Runs with LDA+SOC in Elk 10.4.9 determine at which strain along [001] under uniaxial stress the Fermi velocity of AlRu (CsCl type) comes to 5.39 ×10⁵ m/s, within 0.01 ×10⁵ m/s. Geometries come from a prior relaxation with PBE. Calculations can be run at -2.4, -1.2, 0, +1.2 and +2.4 % only.

The search starts at 0 %, with a result of 5.45 ×10⁵ m/s. Too high. With one run the direction is unknown, so a second run is made at −2.4 %: 5.53 ×10⁵ m/s.

Moving the other way, to +1.2 %, gives 5.42 ×10⁵ m/s. A linear estimate through the last two results gives about +2.2 %. Nearest available is +2.4 %: 5.39 ×10⁵ m/s. This meets the target within the tolerance. The search ends after four runs.